# Adjusting the band gap of SiGe3O8 (Immm) by varying the biaxial strain in the (001) plane

We look for the biaxial strain in the (001) plane that brings the band gap of SiGe3O8 (Immm) to 2.709 eV within 0.080 eV, calculating with PBE in GPAW. Lattice and atomic positions were taken from an earlier relaxation carried out with PBEsol. Calculations are available only at the following settings: -3, -1.5, 0, +1.5 and +3 %.

Run 1 is made at -3 %. It gives 3.079 eV. The value obtained at the extreme setting used first is too high. This leaves only the settings on one side to be examined, beginning with -1.5 %, for which the calculation gives 2.680 eV.

The result lies close enough to the target of 2.709 eV, and the search stops after two runs. Interpolation between the calculated points suggests that 2.709 eV is met exactly at about -1.61 %.